**Selecting from crystals of space group P-3m1 a crystal with a chosen formation energy**

Among 12 crystals of space group P-3m1, we look for one whose formation energy is −1.51 eV/atom, to within 0.05 eV/atom. Each candidate is calculated in turn with PBE, using Quantum ESPRESSO 7.5.

What we know in advance is the mean atomic mass of each candidate, shown in the table below.

\begin{tabular}{lr}
\hline
candidate & mean atomic mass (u) \\
\hline
MnCrSe2 & 66.2 \\
ZrNbN2 & 53.0 \\
Zr3CN2 & 52.3 \\
LaYTi2O6 & 42.0 \\
ScBi3O6 & 76.8 \\
Hf2TiC3 & 73.5 \\
ZrTiN2 & 41.8 \\
Ti2NbN3 & 38.4 \\
MgCd2Ag3 & 95.5 \\
Al3Pt2 & 94.2 \\
Zr2InSe3 & 89.0 \\
Pb3SeS2 & 127.4 \\
\hline
\end{tabular}

For crystals of space group P-3m1, previous results indicate that the mean atomic mass and the formation energy tend to rise together, those with a higher mean atomic mass mostly having a higher formation energy. We use this to pick candidates. Starting with LaYTi2O6, we find a formation energy of −3.12 eV/atom. Too low. Following the rule of thumb, we choose MgCd2Ag3, whose mean atomic mass of 95.5 u is higher, and find −0.14 eV/atom. Joining the last two results by a straight line, we expect the target at a mean atomic mass of about 70.9 u. Among those left, Hf2TiC3 (73.5 u) is nearest and gives −0.92 eV/atom. A straight line through the last two points meets the target at a mean atomic mass of about 56.9 u. The nearest candidate left, ZrNbN2 with 53.0 u, gives −1.37 eV/atom. Since the value is too high, the next candidate is Zr3CN2, with a lower mean atomic mass of 52.3 u. Its result is −1.51 eV/atom. The result meets the target of −1.51 eV/atom within the tolerance, and this crystal is the one sought.